Selecting from crystals of the NiAs type by Young's modulus

Using VASP with PBE, we calculate the Young's modulus of 13 crystals of the NiAs type, one at a time, until one reaches 132.47 GPa within 10.00 GPa. For each candidate, the mean nearest-neighbour distance is already known from earlier calculations:

| candidate | mean nearest-neighbour distance (Å) |
|---|---|
| PbS | 3.0144 |
| BiSb | 3.2189 |
| YN | 2.4747 |
| InTe | 3.1611 |
| LuS | 2.7226 |
| PtSb | 2.7871 |
| TiAs | 2.6110 |
| AuHg | 2.8399 |
| CdTe | 3.0782 |
| InN | 2.3796 |
| ZrN | 2.2994 |
| LaAs | 3.1338 |
| NbP | 2.5448 |

Among crystals of the NiAs type, a larger mean nearest-neighbour distance has mostly gone with a lower Young's modulus in earlier results. We use this to pick candidates. InTe comes first, and its Young's modulus is 52.56 GPa. The result is below the target. Next is AuHg, with a smaller mean nearest-neighbour distance of 2.8399 Å, giving 29.52 GPa. For AuHg, the value went the wrong way despite its mean nearest-neighbour distance, which shows that other factors matter too. The search goes on. Since the value falls short, we try NbP, whose mean nearest-neighbour distance is smaller at 2.5448 Å. It gives 272.31 GPa. By a linear estimate the target lies at a mean nearest-neighbour distance of about 2.7148 Å. LuS (2.7226 Å) is the nearest candidate left and gives 133.49 GPa. With this result the crystal meets the target of 132.47 GPa, and we stop after four runs.